We have 13 crystals of space group Cm. We want one with a maximum zone-centre phonon frequency without LO shift of 195.66 cm⁻¹, give or take 30.00 cm⁻¹. Each candidate is calculated in turn with SevenNet-l3i5 in SevenNet 0.13.0.

The bulk modulus of every candidate is known from earlier calculations. Here they are.

<table>
<tr><th>candidate</th><th>bulk modulus (GPa)</th></tr>
<tr><td>YGa2InO6</td><td>108.7</td></tr>
<tr><td>Ga4In4As3P5</td><td>59.0</td></tr>
<tr><td>Al2GaBAs4</td><td>65.1</td></tr>
<tr><td>Sc2SiGeO7</td><td>147.2</td></tr>
<tr><td>AlGa5AsN5</td><td>132.2</td></tr>
<tr><td>CuAgGeTe3</td><td>42.6</td></tr>
<tr><td>GeSn2C</td><td>71.4</td></tr>
<tr><td>Hf3Nb4C3N4</td><td>256.3</td></tr>
<tr><td>Al2GaInO6</td><td>154.0</td></tr>
<tr><td>MgHfO3</td><td>164.1</td></tr>
<tr><td>Mg3Pb3Se2S4</td><td>47.9</td></tr>
<tr><td>Cd2Cu2SeS3</td><td>57.3</td></tr>
<tr><td>Mg2SiSnO6</td><td>84.9</td></tr>
</table>

Earlier results on crystals of space group Cm help here. Where the bulk modulus is higher, the maximum zone-centre phonon frequency without LO shift is mostly higher. The next candidate is chosen on this basis.

The first candidate is GeSn2C. Its maximum zone-centre phonon frequency without LO shift comes out as 471.48 cm⁻¹. We are above the target. We pick a crystal with a lower bulk modulus. That is CuAgGeTe3, with 42.6 GPa, and it gives 208.17 cm⁻¹. This crystal is the one sought. The search took two runs.